Target: distance to the site's neighbours of SrMg2N2 (P-3m1) equal to 2.282 Å (tolerance 0.020 Å). Varied: share of Mg replaced by Sb. Method: PBE, VASP. The data set contains runs at 0, 5.56, 12.5 and 25 % and at no other settings.

At 0 %, the first calculation yields 2.194 Å. After the first run, at a boundary setting, the value fell short of the target. The search continues on the one remaining side with 5.56 %, which yields 2.288 Å. The result matches 2.282 Å within the tolerance. The search ends after two runs.